This workflow searches 12 crystals that contain platinum for one whose product of resistivity and mean free path equals 8.84 ×10⁻¹⁶ Ω m² to within 0.10 ×10⁻¹⁶ Ω m², calculating candidates one after another with PBEsol in VASP 6.6.1. Earlier calculations already provide the volume per atom for every candidate, and these values are collected in the following table.

| candidate | volume per atom (Å³) |
|---|---|
| NiPtSi3 (P3m1) | 14.24 |
| TiPt (Pmma) | 15.09 |
| Cu2Pt (I4/mmm) | 12.61 |
| NbPtRu2 (P4/mmm) | 14.52 |
| Pt2Si3 (P-3m1) | 15.80 |
| Au3Pt (I4/mmm) | 16.45 |
| CoPd2Pt (P2/m) | 13.82 |
| PtIrWMo (Pmm2) | 14.78 |
| NiPtMo2 (Pmm2) | 13.92 |
| CaPtO2 (R-3m) | 14.86 |
| LiPt2 (cubic Laves) | 16.52 |
| FePt (I4_1/amd) | 13.45 |

For crystals that contain platinum, a larger volume per atom has mostly been found together with a larger product of resistivity and mean free path in earlier results. The search uses this to decide which candidate to calculate next. The first calculation, for PtIrWMo, yields 9.98 ×10⁻¹⁶ Ω m². With the last result too high, NiPtMo2 is chosen next for its smaller volume per atom of 13.92 Å³. Its calculation gives 8.90 ×10⁻¹⁶ Ω m². This crystal is therefore the one the search was looking for, and the search ends after two runs.